Search among crystals that contain titanium for a set formation energy

Task: find which of 11 crystals that contain titanium has a formation energy of -2.066 eV/atom, within 0.100 eV/atom. The formation energy is calculated for one candidate at a time, with PBE in the unnamed plane-wave code.

Earlier calculations give the mean nearest-neighbour distance of each candidate:

```
candidate    structure  mean nearest-neighbour distance (Å)
Ti11VO24          Pmm2                                1.868
Ti2TaCo8Ni        Pmm2                                2.542
YTiAl2O6        P4/mmm                                1.975
MgTi2GeO6           R3                                1.940
TiRu6Si3Ge3       P3m1                                2.475
TiSn3O8           Immm                                2.022
TiVC2             R-3m                                2.107
NaLuTi2O6         Amm2                                1.961
TiNbCo4          F-43m                                2.492
TiTa8AlC6        P-6m2                                2.292
TiTa              Cmmm                                2.843
```

In earlier results for crystals that contain titanium, mean nearest-neighbour distance and formation energy mostly rise together. A larger mean nearest-neighbour distance points to a higher formation energy. The next candidate is picked on that basis.

1. Ti11VO24 is calculated first and gives -2.933 eV/atom.
2. Below target. Next candidate: TiVC2, whose mean nearest-neighbour distance is larger at 2.107 Å. Result: -0.714 eV/atom.
3. By a straight line through the last two results, the target lies near 1.961 Å in mean nearest-neighbour distance. NaLuTi2O6 is closest at 1.961 Å. It gives -2.923 eV/atom.
4. A straight line through the last two results puts the target at a mean nearest-neighbour distance of about 2.018 Å. Of those left, TiSn3O8 comes nearest (2.022 Å). It gives -1.940 eV/atom.
5. Linear estimate from the last two results: mean nearest-neighbour distance near 2.014 Å. Closest remaining candidate: YTiAl2O6, at 1.975 Å. Result: -2.689 eV/atom.

Summary after five runs: the wanted crystal should have a mean nearest-neighbour distance from 1.975 Å to 2.022 Å. This estimate comes from the results and the search rule. No remaining candidate fits the interval. The best result was -1.940 eV/atom, for TiSn3O8.